**Search over pressure for a specified lattice parameter c of Al3Co2Ag (Cm)**

The question is at which pressure the lattice parameter c of Al3Co2Ag (Cm) reaches 6.4572 Å, within 0.0030 Å. Calculations with PBEsol in CP2K are used to answer it. Only the settings 0, 1.5, 3 and 4.5 GPa were available for the calculations.

A first calculation was made at 0 GPa. It gave 6.4999 Å.

Since the value so far is too high and pressure usually shortens the lattice parameters, the search continued with 1.5 GPa. This run gave 6.4790 Å.

A linear estimate from the last two results places the target near 3.1 GPa. The run at 3 GPa, the closest setting available, gave 6.4583 Å.

The result agrees with the target of 6.4572 Å within the tolerance, so no further runs are needed. The search took three runs.